Target: an elastic constant C11 of 132.5 GPa, within 10.0 GPa, among 13 crystals of three elements. Candidates are calculated one at a time with PET-OMat-S in UPET.

Previously calculated volumes per atom of the candidates are as follows.

```
candidate     structure  volume per atom (Å³)
Al2SbAs           P-4m2                 26.76
Cr3In2Fe3         P-6m2                 14.00
YNbFe4            F-43m                 14.48
WSnS4             P-4m2                 21.33
FeNiAs4            R-3m                 16.16
Zn8Se3S5           P3m1                 21.45
HfTi2C3           P-3m1                 11.01
GdV2Ge2          I4/mmm                 17.70
MgCoO2             P3m1                 12.25
FeCoN2            P-4m2                  9.51
CdAuSn2           P-3m1                 26.64
Ca2Pb3Sb3         P-4m2                 29.43
LiHgAs     half-Heusler                 21.78
```

The choice relies on earlier results for crystals of three elements: where the volume per atom is larger, the elastic constant C11 is mostly lower. Candidate 1, Ca2Pb3Sb3: elastic constant C11 48.9 GPa. That is too low. Next comes a crystal with a smaller volume per atom: CdAuSn2, at 26.64 Å³. It gives 57.7 GPa. The value is too low. LiHgAs, with a smaller volume per atom of 21.78 Å³, comes next and gives 67.0 GPa. Below target. GdV2Ge2, whose volume per atom is smaller at 17.70 Å³, gives 133.3 GPa. This crystal is the one sought. Search complete.